Among 11 films with (11-20) faces that contain bromine, the workflow seeks one with a band gap within 0.2 eV of 2.3 eV, calculating the band gap with PBE in GPAW for one candidate at a time. The table lists the mean nearest-neighbour distance for each candidate, taken from earlier calculations.

\begin{tabular}{lrrr}
\hline
candidate & crystal structure & film & mean nearest-neighbour distance (Å) \\
\hline
K3BrCl2(11-20) & P-6m2 & 8.9 Å & 3.06 \\
Sr4BrN2F(11-20) & – & 8 Å, Br at the surface & 2.50 \\
CsGeBr3(11-20) & R3m & 12.0 Å & 2.80 \\
CrCuAsBr(11-20) & R3m & 5.6 Å & 2.35 \\
Ti2PBr(11-20) & P-6m2 & 10.1 Å & 2.49 \\
CsKBr2(11-20) & R-3m & 5.0 Å & 3.24 \\
NaAgBrCl(11-20) & R3m & 8.3 Å & 2.68 \\
GaCuAsBr(11-20) & R3m & 8.1 Å & 2.37 \\
Na3BrCl2(11-20) & P-6m2 & 8.0 Å & 2.73 \\
K2BrCl(11-20) & R-3m & 9.2 Å & 3.12 \\
CuAgBr2(11-20) & R3m & 8.4 Å & 2.48 \\
\hline
\end{tabular}

For films with (11-20) faces that contain bromine, the band gap is mostly larger where the mean nearest-neighbour distance is larger, according to earlier results. The next candidate is chosen on this basis.

1. Run 1: Sr4BrN2F(11-20), giving 0.8 eV.
2. Since the value is too low, the next candidate is CsGeBr3(11-20), whose mean nearest-neighbour distance is larger (2.80 Å). Result: 2.2 eV.

The crystal therefore meets the target 2.3 eV, which completes the search.